For 14 crystals of space group I-4m2, the minimum optical phonon frequency is computed candidate by candidate with PET-OMat-S in UPET until one reaches 100 cm⁻¹ within 3 cm⁻¹.

The bulk modulus of the candidates, known from previous calculations, is listed below.

\begin{tabular}{lr}
\hline
candidate & bulk modulus (GPa) \\
\hline
TaAlGa2 & 133.04 \\
Al2InSb2As & 49.12 \\
ZrTaCoSi2 & 164.18 \\
MgHg4Se5 & 41.58 \\
AlIn2As3 & 53.80 \\
MgZn2Se2S & 55.32 \\
NbSi2C3 & 190.97 \\
HfGeO4 & 173.76 \\
NbGa2Ru & 161.34 \\
Al3P2N & 105.49 \\
Ge2Sn3C & 57.93 \\
AlGa4As3P2 & 66.01 \\
Mg3Se2S & 47.95 \\
CoNi2Si3Ge3 & 135.34 \\
\hline
\end{tabular}

The selection is guided by earlier results for crystals of space group I-4m2: in these, bulk modulus and minimum optical phonon frequency mostly increase together. Starting with MgHg4Se5, the minimum optical phonon frequency is 22 cm⁻¹. The last value lies below the target. Moving to a higher bulk modulus, NbGa2Ru (161.34 GPa) is calculated, and 98 cm⁻¹ is obtained. The crystal therefore matches the target of 100 cm⁻¹ within tolerance, after two runs.